## Which value of the pressure gives Bi (R-3m) the required transverse speed of sound

Let us find the pressure at which Bi (R-3m) reaches a transverse speed of sound of 1.43 km/s, to within 0.01 km/s. We try settings one at a time, calculating each with VASP at the PBEsol level. Keep in mind that results can be obtained for 0, 1, 2 and 4 GPa only, so those are the settings we can check.

As a starting point we take 0 GPa, which gives 1.20 km/s. We began at one end of the range and got a value below the target. The search can only continue in one direction now. Trying 1 GPa gives 1.30 km/s. A linear estimate from the last two runs puts the target at roughly 2.3 GPa. The nearest setting we can use is 2 GPa, which gives 1.35 km/s. The last two runs define a straight line that meets the target at around 3.6 GPa. At 4 GPa, the closest setting, we get 1.43 km/s. That is close enough to the target of 1.43 km/s, and we can stop.

For reference, here are all the runs from this exercise, in the order they were carried out.

| pressure (GPa) | transverse speed of sound (km/s) |
|---|---|
| 0 | 1.20 |
| 1 | 1.30 |
| 2 | 1.35 |
| 4 | 1.43 |